Finding the biaxial strain in the (001) plane that gives Ti3Ta4C7 (Cm) a target mean nearest-neighbour distance

We want to find the biaxial strain in the (001) plane that brings the mean nearest-neighbour distance of Ti3Ta4C7 (Cm) to 2.1792 Å, give or take 0.0030 Å, using SevenNet-0 in SevenNet. Runs can be done at -3, -2, -1 and 0 %, but not at any setting in between or beyond.

A first calculation at 0 % yields 2.1843 Å. The current result is too high. Given that stretching a crystal usually moves its atoms apart, the setting -1 % is the sensible next step, and it yields 2.1700 Å. No setting hits the target. The target of 2.1792 Å lies between the results for -1 % and 0 %, which are neighbouring settings, but neither is close enough. The nearest is 0 % with 2.1843 Å. A straight line between the two results reaches the target at about -0.4 %.